At which pressure does the lattice parameter a of NbPbNO2 (P4/mmm) come to 4.026 Å, within 0.004 Å? We answer this with r2SCAN calculations in VASP. Calculations are available only at 0, 3, 6 and 12 GPa.

The calculation at 12 GPa, the starting point, gives 3.955 Å.
It is known that pressure usually shortens the lattice parameters. As the result was too low, the search moved to 6 GPa and obtained 3.988 Å.
From the last two runs, a linear estimate puts the target at about -0.9 GPa. The closest available setting is 0 GPa, which gives 4.025 Å.
The target of 4.026 Å is thus met within the tolerance, and the search stops here.